## Biaxial strain in the (110) plane required for a target band gap of ZrSO (P4/nmm)

The biaxial strain in the (110) plane is sought at which ZrSO (P4/nmm) has a band gap of 0.732 eV within 0.004 eV. Each run is an LDA calculation in CP2K. Geometries come from a prior relaxation with r2SCAN. Runs can be performed at -3.6, -2.4, -1.2 and 0 % and at no other setting.

Starting at 0 % gives 0.772 eV. The first run used an extreme setting and gave a value that is too high, which leaves settings on one side only. The next is −2.4 %, giving 0.702 eV.

A linear estimate from the last two runs puts the target near −1.4 %. The closest setting available is −1.2 %, which gives 0.733 eV. This meets the target within the tolerance, and no further runs are needed.